**How we picked a crystal by its density from crystals of space group P-3m1**

Among 14 crystals of space group P-3m1, we looked for a crystal whose density came to 2.7 g/cm³, to within 0.2 g/cm³, running MACE-MPA-0+D3(BJ) in MACE for one candidate at a time. This was the mean atomic mass we already knew for each candidate:

```
candidate,mean atomic mass (u)
BiTe,168.3
HfTiS4,59.1
Ba3Hf2SnO9,68.8
Hf2Se3S,104.3
BaHfN2O8,39.3
SnSiO4,35.1
Lu2O3,79.6
Mg2CdAs2,62.2
Zr2Hf3S10,69.2
CsNaSeO4,42.7
ZrHf4Ti3S16,60.9
Mg3H4O5,13.1
Sr3MgNb2O9,41.1
Ba2CaTi3O9,40.2
```

Earlier work on crystals of space group P-3m1 had shown that a higher mean atomic mass mostly meant a higher density, so we chose accordingly.

1. The search began with Ba3Hf2SnO9, at 7.9 g/cm³.
2. It was too high, so we went for a crystal with a lower mean atomic mass. That was Mg3H4O5, at 13.1 u, and it came out at 2.6 g/cm³.

This was the crystal we wanted, so we stopped there.